Selecting one of the crystals that contain lead by its maximum zone-centre phonon frequency without LO shift

This search goes through 13 crystals that contain lead to find a maximum zone-centre phonon frequency without LO shift of 113.07 cm⁻¹ within 10.00 cm⁻¹. The calculations use PET-OMAD-S in UPET, one candidate at a time. The mean atomic mass is available for all candidates and appears in the following table.

```
candidate         structure  mean atomic mass (u)
HgPbS2                 R-3m                   118
Pb10SeS9               C2/m                   122
La2CdPb                Amm2                   149
MgPb2SeS2              P3m1                    97
HgPb2H6              I4/mmm                    69
CdSnPbS3               I4mm                    89
ZnPbTe2               P-4m2                   132
MgPb2S3               P-3m1                    89
HgPb2Te3              P-3m1                   166
SiPb3                 P-4m2                   162
RbPbI3     cubic perovskite                   135
Sc3PbB                Pm-3m                    71
ZnPb5SeS5                P2                   112
```

We rely on a trend found in earlier results for crystals that contain lead. A higher mean atomic mass there mostly comes with a lower maximum zone-centre phonon frequency without LO shift. This trend informs which candidate to try.

1. Candidate 1 is ZnPb5SeS5. Its maximum zone-centre phonon frequency without LO shift is 255.22 cm⁻¹.
2. The value lies above the target. The next choice is Pb10SeS9, with a higher mean atomic mass of 122 u. It gives 216.70 cm⁻¹.
3. The last two results, joined by a straight line, point to a mean atomic mass of about 149 u. La2CdPb is nearest among those left (149 u) and gives 129.66 cm⁻¹.
4. A straight line through the last two results puts the target at a mean atomic mass of about 154 u. Of the remaining candidates, SiPb3 comes nearest, with 162 u. It gives 262.55 cm⁻¹.
5. SiPb3 does not follow the rule of thumb, as its result moved away from the target. Other factors besides the mean atomic mass play a role. Since the value is too high, HgPb2Te3 is taken next for its higher mean atomic mass of 166 u. The result is 107.73 cm⁻¹.

This value is within the tolerance. The search ends with this crystal, after five runs.